At what share of In replaced by Al does the band gap of YSc2In2N5 (C2/m) reach 1.642 eV, within 0.030 eV? Calculations with r2SCAN in VASP answer this. The choice of setting is limited to 0, 25, 50, 75 and 100 %.

At 100 %, the result is 1.189 eV. The result is too low, and the first run sat at the edge of the range. So only one direction is left. Running 50 % gives 1.482 eV. By a linear estimate, the target lies at about 23 %. The closest available setting is 25 %, and it gives 1.643 eV. That is within the tolerance, so no further run is needed. Total: three runs.

The runs, in the order they were carried out, are collected here.

<table>
<tr><th>share replaced (%)</th><th>band gap (eV)</th></tr>
<tr><td>100</td><td>1.189</td></tr>
<tr><td>50</td><td>1.482</td></tr>
<tr><td>25</td><td>1.643</td></tr>
</table>